**Finding the biaxial strain in its plane that gives ZrHf4Se10 (single layer) a chosen ionisation energy**

Using r2SCAN in VASP, we look for the biaxial strain in its plane at which ZrHf4Se10 (single layer) has an ionisation energy of 6.06 eV, give or take 0.02 eV. Calculations are available only at the following settings: 0, +1.2, +2.4 and +4.8 %.

At 0 %, the first calculation gives 5.95 eV.

With the first result too low and the first setting already at the edge of the range, there is only one direction left to search. Running +2.4 % next gives 6.17 eV.

From a straight line through the last two points, the target should lie near +1.2 %. The nearest setting we can use is +1.2 %, and it gives 6.06 eV.

This meets the target within the tolerance, and the search is complete after three runs.